For Al2Ni (C2/m), the biaxial strain in the (100) plane is varied until the calculated mean nearest-neighbour distance equals 2.4803 Å within 0.0008 Å. All runs use PBEsol in SIESTA. Calculations are available only at the settings -1.5, -0.75, 0, +0.75 and +1.5 %.

The search begins at 0 %, where the result is 2.4846 Å. Since the result is too high and its dependence on the setting is not yet known, a second calculation is made at -1.5 %, giving 2.4936 Å. From the last two runs, a linear estimate puts the target at roughly +0.72 %. At +0.75 %, the nearest setting available, the result is 2.4802 Å. The result falls within the tolerance, which ends the search after three runs.